This section seeks the share of O replaced by N at which Ti2O (CdI2 type) attains a lattice parameter a of 2.9625 Å, to within 0.0005 Å, using PBEsol as implemented in the unnamed code. Calculations are available only at 0, 5.56, 11.11 and 25 %, so the answer can be given only in terms of these settings.

Starting at 5.56 %, the first run returns 2.9573 Å. The result falls short of the target, and because one run gives no indication of direction, a second run at 11.11 % is needed. It returns 2.9613 Å. This is closer to the target but still short of it, and the search therefore continues in the same direction at 25 %, which yields 2.9638 Å. Since the target of 2.9625 Å falls between the results at 11.11 % and 25 %, two adjacent settings, and neither is within the tolerance, the search concludes without a match. The nearer of the two is 11.11 %, which gave 2.9613 Å, and a linear interpolation suggests that the target would be reached near 17.8 %.